Screening crystals that contain lead for a chosen value of the minimum direct gap

Which of 9 crystals that contain lead has a minimum direct gap of 0.694 eV, to within 0.090 eV? We calculate the minimum direct gap with optB86b-vdW in VASP 6.6.1, one candidate at a time. Before these calculations, the structures were relaxed using PBEsol, which is not the method used for the values here. The table below gives the known mean atomic mass of each candidate.

\begin{tabular}{lrr}
\hline
candidate & structure & mean atomic mass (u) \\
\hline
Cs2SnPbIBr5 & Pmmm & 111.81 \\
Hg3Pb2Te5 & I-4m2 & 165.42 \\
MgZnPb3Te5 & Cm & 134.93 \\
Zr2TiPb3O9 & Pm & 66.39 \\
PbCl2 & Pnma & 92.70 \\
ScTaPb2O6 & P4/mmm & 73.63 \\
GePbSeS3 & P1 & 75.83 \\
Pb2TeSe & R-3m & 155.24 \\
Pb4Se3S & Pmmm & 137.22 \\
\hline
\end{tabular}

Earlier results for crystals that contain lead show that those with a higher mean atomic mass mostly have a smaller minimum direct gap. This guides the choice of the next candidate.

For the first candidate, Hg3Pb2Te5, the calculation gives 0.495 eV. Since this falls short, we choose a candidate with a lower mean atomic mass, namely Pb2TeSe (155.24 u). Its result is 0.473 eV. This is a step in the wrong direction: Pb2TeSe departs from the target despite the rule of thumb. So the mean atomic mass does not decide everything, and we carry on. To bring the value up, we pick MgZnPb3Te5, whose mean atomic mass of 134.93 u is lower. This yields 0.562 eV. The linear estimate from the last two results places the target near a mean atomic mass of 104.81 u. The closest remaining candidate is Cs2SnPbIBr5, at 111.81 u, which yields 0.750 eV. Since the result lies within the tolerance, this is the crystal sought and no further candidates need checking.